**Sc2Se3 (Pnma): matching a target volume per atom by adjusting the biaxial strain in the (001) plane**

For Sc2Se3 (Pnma), we look for the biaxial strain in the (001) plane at which the volume per atom comes to 21.35 Å³ within 0.05 Å³. All runs use PBEsol and are done in the unnamed plane-wave code. Runs can be done at 0, +1.5, +3 and +4.5 %, but not at any setting in between or beyond.

We start at 0 % and get 20.35 Å³. So far the value is too low. Since stretching a crystal usually gives it more volume, the next setting to try is +3 %, which gives 21.00 Å³. Drawing a straight line through the last two points puts the target near +4.6 %, so we run at +4.5 %, the closest setting available, and get 21.34 Å³. This result is close enough, so no further runs are needed.